The question here is which of 10 crystals that contain tellurium has an effective hole mass of 0.463 mₑ, within 0.040 mₑ, with the effective hole mass calculated for one candidate at a time at the PBEsol level in CP2K. All crystals were first relaxed at the r2SCAN level, and these structures were then used throughout. As a starting point, the band gap of every candidate is available from earlier calculations, and these values are given in the following table.

```
candidate	structure	band gap (eV)
Pb2TeO5	C2/m	1.54
BiTeF	P6_3mc	1.13
CdHg5Te6	P1	0.55
LaTeF	P6_3mc	1.39
Zn3Te2S	Cmc2_1	1.29
Zn4TeSe2S	P1	0.64
Li2SnTeO6	R3	2.01
Cs2TeI3Cl3	Fmm2	1.61
ZnCd6Te6Se	Cm	0.47
CdHg3Pb2Te4Se2	Cm	0.47
```

For crystals that contain tellurium, earlier results show that the band gap and the effective hole mass mostly rise together, with a larger band gap usually coinciding with a larger effective hole mass, and the search made use of this.

Beginning with LaTeF, one obtains an effective hole mass of 0.766 mₑ. Too high a result leads next to BiTeF, whose band gap of 1.13 eV is smaller, and the calculation gives 0.505 mₑ. As the result exceeds the target, the search turns to a crystal with a smaller band gap, namely Zn4TeSe2S (0.64 eV), and obtains 0.232 mₑ. Taken together, the results obtained so far and the rule that guided the search place the desired crystal at a band gap between 0.64 eV and 1.13 eV, yet none of the untried candidates falls within that window. The closest value came from BiTeF, at 0.505 mₑ.